## Matching a wanted minimum optical phonon frequency within crystals of two elements

The search covers 10 crystals of two elements. Target: a minimum optical phonon frequency of 174 cm⁻¹, within 6 cm⁻¹. Each candidate is calculated in turn, with PET-OMat-S in UPET.

Each candidate has a volume per atom from earlier calculations. These are listed below.

| candidate | structure | volume per atom (Å³) |
|---|---|---|
| Co2Ni | I4/mmm | 10.812 |
| LuPd3 | Cu3Au type | 16.931 |
| Ti3In | Cu3Au type | 18.082 |
| Ge5Pb | C2/m | 26.810 |
| Fe6Ru | C2/m | 11.997 |
| Pt7Si4 | Imm2 | 15.021 |
| MoB2 | P6/mmm | 8.797 |
| LaF3 | Pnma | 14.623 |
| MoSn2 | P6_222 | 19.989 |
| LiCu2 | I4/mmm | 12.136 |

For crystals of two elements, volume per atom and minimum optical phonon frequency tend to move in opposite directions. Earlier results show a larger volume per atom mostly paired with a lower minimum optical phonon frequency. This steers the choice.

Ge5Pb is calculated first. It gives 13 cm⁻¹.

The result is too low. Next is LuPd3, with a smaller volume per atom (16.931 Å³). It gives 107 cm⁻¹.

By a linear estimate, the target lies near a volume per atom of 9.890 Å³. The next candidate is Co2Ni (10.812 Å³), the closest left. It gives 177 cm⁻¹.

This crystal meets the target of 174 cm⁻¹. The search stops.